**Crystals of space group P2_13: locating a target volume per atom**

Which of 12 crystals of space group P2_13 has a volume per atom of 17.0 Å³, within 0.3 Å³? Candidates are calculated one after another with LDA in Quantum ESPRESSO 7.5. The table lists the candidates with their known mean atomic masses.

```
candidate	mean atomic mass (u)
NiAsSe	70.86
ZrSO	46.43
PdAsSe	86.77
OsSi	109.16
CoSi	43.51
IrAsSe	115.37
RuSi	64.58
RhSn	110.81
MgPt	109.69
FeSi	41.97
MnGe	63.78
RuGe	86.85
```

Within crystals of space group P2_13, earlier results link a higher mean atomic mass to a larger volume per atom in most cases, which guides the choice of candidates. For FeSi, the first candidate, the calculation gives 10.4 Å³. With the result too low, IrAsSe is chosen for its higher mean atomic mass of 115.37 u. It returns 17.2 Å³. That value meets the target of 17.0 Å³, so this crystal is the one looked for.